# Target minimum direct gap among crystals of space group R-3m that contain nitrogen

Among 12 crystals of space group R-3m that contain nitrogen, we look for one with a minimum direct gap of 2.57 eV within 0.06 eV. The minimum direct gap is calculated for one candidate at a time with LDA in GPAW 26.7.0. The geometries used here come from an earlier relaxation with r2SCAN.

The candidates and their known mean atomic masses are listed below.

| candidate | mean atomic mass (u) |
|---|---|
| MgCN2 | 16.1 |
| ScAlN2 | 25.0 |
| TaAgN2 | 79.2 |
| SrHfN2 | 73.5 |
| Ca3LiMgB3N6 | 19.1 |
| ScInN2 | 46.9 |
| RbTaN2 | 73.6 |
| HfZnN2 | 68.0 |
| NaN3 | 16.3 |
| CaHfN2 | 61.6 |
| MgHfN2 | 57.7 |
| Ba2BrN | 92.1 |

Earlier results are available for crystals of space group R-3m that contain nitrogen. They show that the minimum direct gap mostly falls as the mean atomic mass rises, so a higher mean atomic mass points to a smaller minimum direct gap. This guides the selection.

1. Starting with NaN3, the result is 4.32 eV.
2. Too high a result calls for a higher mean atomic mass. The candidate CaHfN2, at 61.6 u, gives 1.19 eV.
3. A straight line through the last two results puts the target at a mean atomic mass of about 41.6 u. Of the remaining candidates, ScInN2 comes nearest, with 46.9 u. It gives 2.45 eV.
4. Since the value is too low, ScAlN2 is taken next for its lower mean atomic mass of 25.0 u. The result is 2.44 eV.
5. ScAlN2 does not follow the rule of thumb, as its result moved away from the target. Other factors besides the mean atomic mass play a role. Since the value is too low, Ca3LiMgB3N6 is taken next for its lower mean atomic mass of 19.1 u. The result is 2.59 eV.

The result agrees with the target of 2.57 eV within the tolerance. This crystal is the one looked for.